**Finding the thickness of a film with (001) faces that gives FeSi (P2_13) the wanted surface energy**

We're searching for the thickness of a film with (001) faces that gives FeSi (P2_13) a surface energy of 2.202 J/m², plus or minus 0.006 J/m², by running PET-OMat-S in UPET at several settings. Runs exist for 4.5, 6.7, 8.9 and 11.2 Å. Those are the only settings we can pick from.

At 11.2 Å, the first calculation comes out at 2.222 J/m².

So the opening run was at the edge of the range, and it gave too high a value. There is no room to go further out, which means every remaining candidate is on one side. We take 6.7 Å next and get 2.204 J/m².

That meets the target of 2.202 J/m² within the tolerance. The search took two runs in total.